My aim was to find the biaxial strain in the (0001) plane for which the mean nearest-neighbour distance of ScGaIn2O6 (R3) comes to 2.0637 Å with an accuracy of 0.0020 Å. I did this with PBE in Quantum ESPRESSO 7.5. My calculations are limited to the settings -1.2, 0, +1.2 and +2.4 %.

My first run, at 0 %, gave 2.0497 Å. Because stretching a crystal usually moves its atoms apart, and my value was too low, I tried +2.4 % next and obtained 2.0772 Å. Using the last two runs for a linear estimate, I expected the target at roughly +1.2 %. At +1.2 %, the closest setting I had, the result was 2.0630 Å. That is close enough to the target of 2.0637 Å, and the search ended after three runs.